This search concerns V3Fe3Sn2 (P-6m2) and its volume per atom. The target is 15.04 Å³, with a tolerance of 0.02 Å³. The setting to vary is the strain along [0001] under uniaxial stress, and the runs use PBE in GPAW. We can run calculations at the following settings only: 0, +1.5, +3 and +4.5 %.

At 0 %, the first run gives 14.73 Å³. The current value is too low. From physics, stretching a crystal usually gives it more volume. The search therefore moves to +1.5 %. This run gives 14.82 Å³. The last two runs define a straight line. That line meets the target at about +5.2 %. The next run is at the nearest available setting, +4.5 %, and gives 15.04 Å³. The result falls inside the tolerance. The search is complete.

The runs described above are summarized in the next table. Their order is the order in which they were made.

```
strain (%)  volume per atom (Å³)
0                          14.73
1.5                        14.82
4.5                        15.04
```